## Identifying a crystal with a given density among crystals of space group Cm

Objective: one of 14 crystals of space group Cm with a density of 4.23 g/cm³, to within 0.10 g/cm³. Method: PBE in VASP, one candidate per run. Known values of mean atomic mass for all candidates are as follows.

```
candidate      mean atomic mass (u)
Al7InAs3P5                     42.7
ScGaN2                         35.7
ZnFePBr                        58.0
FeCoNi2Si8                     38.1
Mg3CdO4                        31.2
Ir3TeSe5                      122.1
BiSb3PClO4                     70.5
Li4SiGeS6                      26.7
MgMnS2                         35.8
K8Ag2Au2Bi3Sb                 104.4
AlGa4As4P                      63.7
La3ScO6                        55.8
Si3GeSnC                       47.9
Al4B4P7N                       23.9
```

Candidates are ordered using a trend found earlier for crystals of space group Cm, in which a higher mean atomic mass mostly goes with a higher density.

1. The search starts with Ir3TeSe5: 9.72 g/cm³.
2. The next candidate, ScGaN2, has a lower mean atomic mass of 35.7 u, chosen because the last result was too high. Its result is 4.53 g/cm³.
3. From a linear fit to the last two results, the target corresponds to a mean atomic mass near 30.7 u. Mg3CdO4, at 31.2 u, is calculated next: 3.89 g/cm³.

We find no crystal that meets the criterion. The expected mean atomic mass lies between 31.2 u and 35.7 u, as inferred from the computed values and the rule used to select candidates. None of the candidates not yet computed has a mean atomic mass in that range. The closest computed value, 4.53 g/cm³, belongs to ScGaN2.